Suppose we need a crystal with an effective hole mass of 0.680 mₑ, within 0.030 mₑ, from a set of 10 crystals of three elements. Calculations with PBE+D3 in CP2K 2026.2 are done for one candidate after another. Before these calculations, all structures were relaxed with PBE.

We begin from the minimum direct gap of each candidate, known from earlier calculations and shown in the table below.

| candidate | structure | minimum direct gap (eV) |
|---|---|---|
| Cd6Te5Se | P31m | 0.534 |
| AlGa3O6 | Cm | 2.525 |
| Al4AsP3 | R3m | 2.251 |
| K4I3Cl | Pm-3m | 4.047 |
| AlGa5N6 | R3 | 2.086 |
| Mg5SeS4 | R3m | 2.499 |
| GeSnN2 | Ima2 | 1.586 |
| SnPbO3 | R32 | 1.408 |
| Si7SnC8 | R3m | 2.208 |
| AlGa5N6 | Cm | 2.030 |

Since earlier results for crystals of three elements show that a larger minimum direct gap mostly goes with a larger effective hole mass, this trend serves as a guide in the search. A first calculation for GeSnN2 yields an effective hole mass of 0.622 mₑ. The value lies below the target, so the next candidate should have a larger minimum direct gap. We choose AlGa5N6 (Cm) (2.030 eV) and obtain 0.447 mₑ. Contrary to the rule of thumb, AlGa5N6 (Cm) takes us further from the target. The minimum direct gap alone does not decide the outcome. Being below the target, this points to a larger minimum direct gap, so we try Si7SnC8 at 2.208 eV. It yields 0.617 mₑ. Since the result is too low, we move to Mg5SeS4, whose minimum direct gap of 2.499 eV is larger. Its result is 0.673 mₑ. This is the crystal we wanted, and the search ended after four runs.